The share of N replaced by As at which the lattice parameter c of AlGaIn2N4 (Pm) reaches 6.6398 Å, within 0.0700 Å, is sought by calculations with MACE-MPA-0 in MACE. Runs are possible only at the following settings: 0, 25, 50, 75 and 100 %.

At 100 %, a value of 7.2918 Å is obtained in the first run.

The first run was made at one end of the available settings, and its value was too high. Only settings on one side remain, so 75 % was run next. It gave 6.9911 Å.

A linear estimate from the last two runs places the target at about 46 %. The run is made at 50 %, the nearest available setting, and gives 6.6273 Å.

The tolerance is met, and the search is concluded after three runs.